The target was an effective electron mass of 0.18 mₑ, within 0.02 mₑ, and the candidates were 14 crystals that contain bismuth. I calculated them one at a time with r2SCAN+D3(BJ) in GPAW.

I started from the band gap values that earlier calculations had produced for the candidates:

```
candidate	structure	band gap (eV)
BiTeCl	P6_3mc	1.5
In5BiSe9	Cm	1.0
BiSbI6	P312	2.2
CaMg2Bi2	P-3m1	1.1
BiSbTe2Se	P2_1/m	0.4
Bi2IClO2	Pmn2_1	2.4
Bi2BrClO2	P4mm	2.7
BiClO	P4/nmm	3.0
BiSbTe3	C2/m	0.4
Bi2Te3	R-3m	0.7
AuBiF4	Cmmm	0.7
Bi6Te7Se2	C2/m	0.7
Bi3SbTe5S	Cm	0.5
BiSCl	Pnma	2.1
```

For crystals that contain bismuth, a larger band gap had mostly gone with a larger effective electron mass in earlier results. I chose candidates with that in mind.

First I calculated BiTeCl. Its effective electron mass was 0.22 mₑ. Too high, so I moved to a smaller band gap and tried CaMg2Bi2, whose band gap is 1.1 eV. The result was 0.30 mₑ. The step to CaMg2Bi2 led away from the target, against expectation, so the band gap did not tell the whole story. The search continued. Since the value was too high, I went for Bi3SbTe5S, with a smaller band gap of 0.5 eV. It came out at 0.17 mₑ. With this crystal inside the tolerance, the search was complete after three runs.